The question here is the share of Se replaced by Te at which PbSe (rock salt) attains a lattice parameter a of 6.13 Å, within 0.02 Å, and it is answered by calculations with LDA in VASP 6.6.1. Runs could be performed at 0, 25, 50, 75 and 100 % and at no other settings.

The search begins at 0 %, which gives 6.05 Å. With the first run placed at the extreme end of the range and its result too low, the search could only move in one direction. 50 % was therefore tried next, giving 6.23 Å.

On a straight line through the two latest results, the target falls at about 22 %, and the run at 25 %, the nearest available setting, gives 6.14 Å. That result is within the tolerance, and no further runs were needed.